A crystal with an elastic constant C33 of 361 GPa, within a tolerance of 20 GPa, is sought among 10 crystals of three elements. Calculations are performed one crystal at a time, with PET-OMAD-S in UPET.

The following values of mean nearest-neighbour distance were taken from earlier calculations on the candidates.

```
candidate,mean nearest-neighbour distance (Å)
Nb4CN3 (P4/mmm),2.18
Ca2MgTe3 (P-3m1),3.05
InAu2Bi3 (P4/mmm),3.14
GaInN2 (R-3m),2.19
CaTa2O6 (P-31m),2.03
In7SbAs6 (I-4m2),2.66
SrRh2P2 (I4/mmm),2.51
CsRbH2 (P4/mmm),3.05
Ga4SbAs3 (P3m1),2.48
Ru6WMo (P-6m2),2.67
```

Earlier results for crystals of three elements show that those with a larger mean nearest-neighbour distance mostly have a lower elastic constant C33. This is used to guide the choice of candidates.

Starting with In7SbAs6, a value of 70 GPa was obtained. To bring the value up, the next pick had a smaller mean nearest-neighbour distance. It was GaInN2, whose mean nearest-neighbour distance was 2.19 Å, and the result was 389 GPa. Since the value was above the target, Ga4SbAs3 was tried next, with a larger mean nearest-neighbour distance of 2.48 Å. The result was 127 GPa. After three runs, the search was concluded. According to the guiding rule and the values computed so far, a suitable crystal would be expected to have a mean nearest-neighbour distance in the range from 2.19 Å to 2.48 Å. None of the remaining candidates lies in this range. Of the crystals examined, GaInN2 came closest, with 389 GPa.